# Formation energy among crystals that contain bismuth

This section looks for a formation energy of -0.382 eV/atom, to within 0.080 eV/atom, among 12 crystals that contain bismuth. The formation energy of each candidate is computed separately with PBEsol in the unnamed plane-wave code. The table below lists the volume per atom of each candidate from earlier calculations.

| candidate | volume per atom (Å³) |
|---|---|
| LiTi2BiO6 (R3) | 11.29 |
| ScBiSeO2 (Cmcm) | 16.62 |
| Pd2SnBi (P-6m2) | 20.89 |
| CdBiBrO2 (P2_1/m) | 19.91 |
| Ag5BiS4Cl2 (Amm2) | 22.42 |
| PdPtSnBi (P3m1) | 21.10 |
| Ni4BiAs3P4 (P1) | 15.12 |
| TiAlBi2O6 (P4/mmm) | 11.37 |
| CaBi2O6 (Pmn2_1) | 14.44 |
| AlGa3Bi2As2 (Cm) | 26.92 |
| AlGaBi2 (P3m1) | 31.85 |
| NbBi2O6 (Pbca) | 13.47 |

Since earlier results for crystals that contain bismuth mostly pair a larger volume per atom with a higher formation energy, the candidates are chosen accordingly.

A first calculation for TiAlBi2O6 gives -2.069 eV/atom. The result falls short of the target. The next candidate therefore has a larger volume per atom: PdPtSnBi (21.10 Å³), which gives -0.420 eV/atom. The crystal matches the target value -0.382 eV/atom within the tolerance, which ends the search.